Matching a target density within a set of crystals that contain nitrogen

Which of 14 crystals that contain nitrogen has a density of 11.5 g/cm³, within 0.3 g/cm³? To answer this, we run PET-OMat-S calculations in UPET, one candidate at a time.

Before the search, we collect the known mean atomic mass of every candidate in a table.

```
candidate,structure,mean atomic mass (u)
HfMoN2,P4/mmm,76
ZrHf2Ti5N4,Amm2,62
ScAlBN3,P-3m1,21
GaB4N5,R3m,18
ZrCrN2,P-3m1,43
LuN2,fluorite,68
CaBiCN,R3m,69
AlBN2,Pmc2_1,16
In5Sb3N2,I-4m2,97
TiInN2,P4/mmm,48
Hf2PN,R-3m,100
TiNbCrN3,Imm2,39
Ga3InBi2N6,P31m,69
ScTi2N,P6_3/mmc,39
```

Among crystals that contain nitrogen, a higher mean atomic mass mostly goes with a higher density, according to earlier results. This guides which candidate I pick next.

The first candidate is TiInN2, and its density is 6.9 g/cm³. To raise the result, we look for a crystal with a higher mean atomic mass. Hf2PN, at 100 u, gives 11.4 g/cm³. This matches 11.5 g/cm³ within the tolerance, so the search ends here after two runs.